**Finding the pressure that gives AuC6 (P6/mmm) a chosen change in volume per atom**

The question is which pressure gives AuC6 (P6/mmm) a change in volume per atom of -20.39 %, with a tolerance of 0.40 %. Runs with PET-OMAD-S in UPET settle it. The setting must come from the list 3, 6, 9 and 12 GPa, as these are the only values at which a run is possible.

We start the search at 6 GPa, which gives -15.53 %. We are above the target but cannot yet tell which way to move, so we calculate at 9 GPa as well. This gives -19.34 %. We continue in the same direction, since the last step does not go far enough, and run at 12 GPa. This gives -20.46 %. Here the result reaches the target of -20.39 % within the tolerance, and the search ends. To reach exactly -20.39 %, interpolation between the runs suggests about 11.81 GPa.